Screening crystals of two elements for a target mean nearest-neighbour distance

The mean nearest-neighbour distance is to be calculated, candidate by candidate, for 10 crystals of two elements until one matches 2.92 Å within 0.04 Å. All runs use revTPSS in VASP 6.6.1. Known values of mean atomic mass for the candidates are as follows.

```
candidate   structure  mean atomic mass (u)
Al3Rh      Cu3Au type                    46
CdBi2          P6/mmm                   177
AlRu        CsCl type                    64
Li3Au           Fm-3m                    54
TaRu           P4/mmm                   141
ZrTe        rock salt                   109
NiPd          WC type                    83
MnCu3      Cu3Au type                    61
IrO2           rutile                    75
WO3            P2_1/c                    58
```

Prior data on crystals of two elements link a higher mean atomic mass with a larger mean nearest-neighbour distance in most cases. This relation directs the search. For MnCu3, the first candidate, the mean nearest-neighbour distance comes out as 2.57 Å. This is too low, so a crystal with a higher mean atomic mass follows: ZrTe, with 109 u. It gives 2.91 Å. This crystal meets the target of 2.92 Å within the tolerance, so the search stops here.